Using PET-OMAD-S in UPET, we look for the biaxial strain in the (11-20) plane at which SiC (P3m1) reaches a density of 3.05 g/cm³, allowing 0.01 g/cm³ either way. The available settings are -1.5, 0, +1.5 and +3 %, and no others can be run.

The first result, at 0 %, is 3.22 g/cm³.
We know that stretching a crystal usually lowers its density. With the current value too high, that points toward +1.5 %, which comes out at 3.14 g/cm³.
A straight line through the last two runs reaches the target at about +3.2 %. The nearest available setting is +3 %, which gives 3.06 g/cm³.
The target of 3.05 g/cm³ is met within the tolerance, and the search ends here.